### Finding the biaxial strain in the (0001) plane that gives W2TeSe2S (P3m1) a wanted minimum direct gap

Question: what biaxial strain in the (0001) plane gives W2TeSe2S (P3m1) a minimum direct gap of 1.496 eV, within 0.030 eV? Runs at several settings with evGW0@r2SCAN in VASP answer it. All structures used here come from an earlier relaxation with HSE06+D3. The calculations are limited to -0.8, 0, +0.8 and +1.6 %, and no other settings are possible.

At 0 % the result is 1.435 eV. The value is below the target. With a single point the direction is not yet known, so we try +1.6 % next and get 1.200 eV. The direction was wrong, so we turn around and run at −0.8 %. The result is 1.582 eV. Since −0.8 % and 0 % are adjacent settings and the target 1.496 eV lies between their results, the search cannot go further. Neither result is within the tolerance. The closer is 0 %, giving 1.435 eV. A linear estimate between the two places the target at roughly −0.33 %.